# Finding a crystal with a given longitudinal speed of sound among crystals of space group Fm-3m

In this exercise, we search 12 crystals of space group Fm-3m for one with a longitudinal speed of sound of 5.587 km/s, to within 0.100 km/s. Each candidate is calculated separately with PET-OMat-S in UPET.

We start from the mean nearest-neighbour distance of each candidate, which earlier calculations provide. The values are collected below.

```
candidate,mean nearest-neighbour distance (Å)
Ni7W,2.524
K2SiF6,1.991
Li6MnCl8,2.558
BaLaNi2S6,2.492
Cs2NaInF6,2.369
K6MnCl8,2.886
NiAu7,2.891
Ba2MgTeO6,2.174
Cu7Au,2.617
Ba2FeTeO6,2.181
KBaV2O6,2.125
Au7Mo,2.938
```

We pick candidates with one trend in mind. In earlier results for crystals of space group Fm-3m, a larger mean nearest-neighbour distance mostly came with a lower longitudinal speed of sound.

The first candidate is NiAu7, and its longitudinal speed of sound comes out as 3.037 km/s.

The result is below the target. We therefore pick a crystal with a smaller mean nearest-neighbour distance, Cs2NaInF6 (2.369 Å), and get 3.462 km/s.

We need a higher result, which points to a smaller mean nearest-neighbour distance. KBaV2O6, with 2.125 Å, gives 7.663 km/s.

From a linear estimate based on the last two runs, the target should lie at a mean nearest-neighbour distance near 2.246 Å. The closest candidate left is Ba2FeTeO6, with 2.181 Å. Its result is 4.901 km/s.

Too low. Next is Ba2MgTeO6, whose mean nearest-neighbour distance is smaller, at 2.174 Å. Its result is 5.686 km/s.

This is within the tolerance, so this crystal is the one we were looking for.